This workflow searches 12 crystals of space group P4/mmm for one whose maximum zone-centre phonon frequency without LO shift equals 748.29 cm⁻¹ to within 20.00 cm⁻¹, calculating candidates one after another with MACE-MPA-0 in MACE 0.3.16.

The following table lists the known mean atomic mass of each candidate.

| candidate | mean atomic mass (u) |
|---|---|
| TaNbRu2 | 119.00 |
| BaTiAl2O6 | 33.52 |
| Ba2ZrSnSe6 | 95.84 |
| ZrTiCu2 | 66.55 |
| V3Zn8Ag | 65.31 |
| Sr3Nb2SnO9 | 47.42 |
| Sr3Ti2RuO9 | 40.24 |
| Nb3SnPb2O9 | 63.72 |
| BaSnSeO2 | 73.40 |
| CaTi3O6 | 27.97 |
| KScSn2O6 | 41.75 |
| TaNbIr2 | 164.57 |

Among crystals of space group P4/mmm, earlier results show that those with a higher mean atomic mass mostly have a lower maximum zone-centre phonon frequency without LO shift. This guides the choice of the next candidate.

Starting the search, V3Zn8Ag is calculated first and gives 239.45 cm⁻¹. Since the result lies below the target, a crystal with a lower mean atomic mass is taken next: CaTi3O6, at 27.97 u, which gives 739.42 cm⁻¹. This crystal satisfies the target within the tolerance, which ends the search after two runs.